The aim is to find the strain along [0001] under uniaxial stress at which Cd4Te2SeS (P3m1) has a transverse strain of -0.48 %, to within 0.06 %. Calculations use PBEsol in GPAW. Calculations can be done at -2, -1, +1 and +2 % only, which sets the resolution of the answer.

The search begins at -1 %, which gives 0.32 %.
The value so far is too high. Since a crystal that is stretched in one direction usually shrinks across it, the next run moves to +2 %. It gives -0.63 %.
The target lies between the results at -1 % and +2 %, so we run at +1 %, which lies between them. It gives -0.31 %.
Between the neighbouring settings +1 % and +2 %, the result passes -0.48 %, but neither setting lands within the tolerance. The best available is +2 %, which gives -0.63 %. Interpolating linearly between the two results gives an estimate of about +1.5 %.